Screening crystals that contain aluminium by effective hole mass

Among 9 crystals that contain aluminium, we seek one whose effective hole mass is 0.408 mₑ, to within 0.050 mₑ. Runs in GPAW with RPBE give the effective hole mass candidate by candidate. These calculations use structures relaxed earlier with PBEsol. Earlier calculations supply the band gaps listed here for all candidates.

| candidate | band gap (eV) |
|---|---|
| GaAlN2 (C2) | 2.3 |
| Al2GaIn3As3P3 (Cm) | 0.7 |
| AlGa3In2N6 (P31m) | 1.4 |
| AlInAs2 (R3m) | 0.7 |
| AlGa2N3 (P6_3mc) | 2.7 |
| VAlO4 (I4_1/a) | 1.9 |
| YAl2Ga4InN8 (Cm) | 1.8 |
| Al6Sb5As (Pm) | 0.8 |
| Al3GaIn4P8 (P3m1) | 1.5 |

Earlier results on crystals that contain aluminium guide the selection. Where the band gap is larger, the effective hole mass is mostly larger as well.

The first calculation treats YAl2Ga4InN8 and yields 2.261 mₑ. The result exceeds the target. We move to a smaller band gap and pick Al2GaIn3As3P3 (0.7 eV), which gives 0.159 mₑ. The last two results, joined by a straight line, call for a band gap near 0.8 eV. Among the candidates left, Al6Sb5As at 0.8 eV comes nearest and gives 0.192 mₑ. That is too low, so the next candidate has a larger band gap: AlGa3In2N6, at 1.4 eV. It gives 0.409 mₑ. The value falls within the tolerance, which makes this the crystal the search looks for.